The question is which biaxial strain in the (11-20) plane brings the volume per atom of TiMo3 (R-3m) to 15.4 Å³, within 0.1 Å³. Calculations with r2SCAN in VASP 6.6.1 answer it. The available settings are limited to -3, -1.5, 0, +1.5 and +3 %.

Run 1 at 0 % yields 15.7 Å³. Current result: too high. Because stretching a crystal usually gives it more volume, the search moves to −3 %. Result: 15.2 Å³. By a linear estimate the target lies at about −1.8 %. The next run is at the nearest available setting, −1.5 %: 15.4 Å³. The result lies within tolerance. Total: three runs.